Aim: find the biaxial strain in the (001) plane at which BaSe (rock salt) has a maximum zone-centre phonon frequency without LO shift of 107.0 cm⁻¹, within 0.5 cm⁻¹. Calculations with PBE in GPAW. Settings that can be run are limited to 0, +0.8, +1.6 and +2.4 %.

Starting at 0 %, the result is 100.5 cm⁻¹. The starting setting was the end of the available range, and its value was too low. The search can move in one direction only. Next: +1.6 %, giving 107.2 cm⁻¹. That meets the target 107.0 cm⁻¹ within tolerance. Search stopped after two runs.